### Matching a desired effective hole mass within crystals of three elements

Among 10 crystals of three elements, the one with an effective hole mass of 0.91 mₑ, within 0.04 mₑ, was sought. The effective hole mass was calculated for one candidate at a time with mBJ in VASP. Relaxation of the crystal structures had been carried out with r2SCAN+D3(BJ) before these calculations. Earlier calculations have provided the band gap for each candidate. These values are given below.

| candidate | band gap (eV) |
|---|---|
| Hg2TeO4 (P2/c) | 1.37 |
| InSbSe3 (R3m) | 0.86 |
| Th2SeS5 (Pm) | 2.21 |
| Hg2SO4 (P2/c) | 2.96 |
| CdSnO2 (P4mm) | 1.26 |
| MgSnO2 (P4mm) | 2.55 |
| In2Se2S (P-3m1) | 0.99 |
| ThSe2S (Pm) | 1.70 |
| Al4Se3S (P3m1) | 1.97 |
| Th2Se3S3 (Pm) | 2.20 |

For crystals of three elements, earlier results indicate that the effective hole mass is mostly larger where the band gap is larger. This was taken into account when the candidates were chosen.

The calculation for InSbSe3, taken first, gave 0.62 mₑ. A crystal with a larger band gap was needed after this low value, and CdSnO2, at 1.26 eV, was calculated, giving 0.85 mₑ. Drawing a straight line through the last two results gives a band gap of about 1.36 eV. Calculation of Hg2TeO4, the nearest remaining candidate at 1.37 eV, yielded 0.90 mₑ. Since the result corresponds to the target of 0.91 mₑ, this crystal was taken as the one sought.